Search over share of Cu replaced by Pt for a set formation energy in CaCu5 (P6/mmm)

For CaCu5 (P6/mmm), the share of Cu replaced by Pt is varied until the formation energy comes within 0.0200 eV/atom of −0.2860 eV/atom. All runs use PET-OMAD-S in UPET. Runs are available only at 0, 20, 60, 80 and 100 %.

The first run, at 100 %, gives −0.4926 eV/atom. An extreme setting was tried first. The value it gave was too low. Only one direction is left open. With 60 %, the value is −0.4375 eV/atom. Not far enough yet. The next setting is 20 %, further in the same direction. It gives −0.2869 eV/atom. The search ends here, after three runs. The result is within the tolerance.